Finding the biaxial strain in the (0001) plane that gives NaTlO2 (R-3m) a chosen basal-plane lattice thermal conductivity at 300 K

Here we search for the biaxial strain in the (0001) plane that brings the basal-plane lattice thermal conductivity at 300 K of NaTlO2 (R-3m) to 7.1 W/(m K), to within 0.1 W/(m K). Each trial is a calculation with PET-MAD-S 1.6 in UPET 0.3.1. Only -3, -2, -1 and 0 % are available as settings for the runs, and any answer must be chosen from among them.

The first run is made at 0 % and gives a value of 6.4 W/(m K). Since the first run sat at the edge of the available settings and its value was too low, all remaining candidates lie on one side. Of these, -1 % comes next, and it gives 7.1 W/(m K). That result is close enough to the target, 7.1 W/(m K), and the search ends after two runs.